At which biaxial strain in the (110) plane does the volume per atom of NiSi2 (fluorite) reach 13.14 Å³, within 0.02 Å³? This is answered by calculations with PBEsol in VASP. Within this protocol, a run can be made at each of 0, +0.75, +1.5 and +2.25 %, and at no setting outside this list.

Run 1 is made at +2.25 %. It gives 13.37 Å³. The present result is too high, and stretching a crystal usually gives it more volume. This points to +0.75 % as the next setting. There the value comes out at 13.15 Å³. The result lies close enough to the target of 13.14 Å³, and the search stops after two runs.